The workflow calculates the density of 14 crystals of space group Pmm2, one at a time. It stops when a result lies within 0.20 g/cm³ of 2.82 g/cm³. The calculations use PBE+D3(BJ) in CP2K 2026.2. Each candidate's mean atomic mass is available before the search starts. The values are as follows.

```
candidate	mean atomic mass (u)
CdSnTeSe	109.42
Ca12Si3GeO4	35.09
AgAuICl	116.80
CaS3	34.06
Cd2Hg2Te2SeS	124.03
Al2Ga2BiSb3	95.96
AlGaSbAs	73.35
Zn3CdTeSeS2	72.41
AlInSbAs	84.62
Ca12SiGe3O4	39.55
CaSe3	69.25
CaCdAsI	88.58
Al4As3P	45.46
SrPbPI	113.17
```

Earlier results cover crystals of space group Pmm2. They show that a higher mean atomic mass mostly comes with a higher density. The workflow uses this to pick candidates.

1. The first candidate is CaSe3. Its density comes out as 4.53 g/cm³.
2. This result is too high. The next candidate therefore has a lower mean atomic mass. It is CaS3, with a mean atomic mass of 34.06 u. Its result is 2.71 g/cm³.

This crystal meets the tolerance. The search among candidates is complete.